The goal is a transverse speed of sound of 3.187 km/s for MgF2 (rutile), with a tolerance of 0.070 km/s. We vary the share of Mg replaced by Zn and calculate each case with PBEsol in VASP 6.6.1. The available settings are limited to 0, 25, 50, 75 and 100 %. Other settings cannot be computed.

Our first run is at 0 %. It yields 4.041 km/s. The first setting tried was the outermost one available. The value it produced was too high. Only one direction is left open. The next run uses 50 % and returns 3.223 km/s. The result lies within the tolerance, so no further runs are needed.